Screening crystals of space group I-4m2 for a crystal with a given minimum direct gap

Using PBE in CP2K, we compute the minimum direct gap of 11 crystals of space group I-4m2 one by one until a candidate reaches 0.6 eV within 0.1 eV. We list the known mean atomic mass of the candidates below.

```
candidate    mean atomic mass (u)
Cd4HgS5                        81
Al3Sb2P                        59
AlB2N3                         15
ZrSi2SnO8                      33
AlGa2As3                       65
MgScS2I                        52
Hf2SiSnO8                      53
ScNbO4                         34
YTaGe2O8                       45
La2Ti3ZnO10                    40
LaLuV2O8                       45
```

The choice of candidates follows a trend seen in earlier results for crystals of space group I-4m2. In these, a higher mean atomic mass usually comes with a smaller minimum direct gap.

1. For ZrSi2SnO8, the first candidate, the calculation gives 2.2 eV.
2. The value exceeds the target. We therefore choose Al3Sb2P, whose mean atomic mass is higher at 59 u, and obtain 0.8 eV.
3. A straight line through the last two results puts the target at a mean atomic mass of about 63 u. Of the remaining candidates, AlGa2As3 comes closest (65 u) and gives 0.6 eV.

With this result inside the tolerance, the search identifies this crystal and concludes after three runs.